The question here is at which biaxial strain in the (001) plane the band gap of SiGeN2O (Cm) reaches 5.285 eV, to within 0.010 eV. We answer it with HSE06@PBE calculations in GPAW. The structures themselves come from an earlier relaxation with PBEsol, not from the method used for the properties. The calculations can only be run at the following settings: -1.5, -1, -0.5 and 0 %.

A first run at 0 % returns 5.146 eV. With the starting setting at one extreme and its result too low, the remaining options all lay in one direction. Following that direction, −0.5 % was run next and gave 5.211 eV. A straight line through the last two runs reaches the target at about −1.07 %. The nearest available setting is −1 %, which gives 5.285 eV. That is close enough to the target of 5.285 eV, and no further runs were needed. In total the search took three runs.